Which of these 11 films that contain sulfur has an electron affinity of 5.2 eV, within 0.1 eV? The electron affinity is calculated for one candidate at a time with PBE in VASP 6.6.1.

Here is the mean nearest-neighbour distance of each candidate, from earlier calculations.

\begin{tabular}{lrrr}
\hline
candidate & crystal structure & film & mean nearest-neighbour distance (Å) \\
\hline
Zn3TeSeS(010) & Cm & 8.2 Å & 2.3899 \\
Pb4SeS3(10-10) & R-3m & 4.9 Å & 2.7784 \\
Zn5Te2Se2S(11-20) & R3m & 4.1 Å & 2.4106 \\
Pb2TeS(11-20) & R-3m & 4.4 Å & 2.8157 \\
ZnCdHg2S4(010) & Cm & 6.2 Å & 2.4206 \\
HfSnS4(110) & Imma & 10.4 Å & 2.4661 \\
Mg3TeSeS(11-20) & P3m1 & 8.6 Å & 2.5154 \\
MoSBr(001) & F-43m & 5.0 Å & 2.4623 \\
NaBiS2(010) & Fdd2 & 8.8 Å & 2.6745 \\
TiS2(001) & Fd-3m & 4.9 Å & 2.2989 \\
K2S(111) & antifluorite & 4.3 Å & 3.2311 \\
\hline
\end{tabular}

The choice is guided by earlier results for films that contain sulfur. There, crystals with a larger mean nearest-neighbour distance mostly had a smaller electron affinity.

We start with Zn3TeSeS(010) and get 3.7 eV.

That is below the target. A crystal with a smaller mean nearest-neighbour distance should help, so TiS2(001) (2.2989 Å) is next, giving 5.3 eV.

This is the crystal we were looking for, so the search stops here.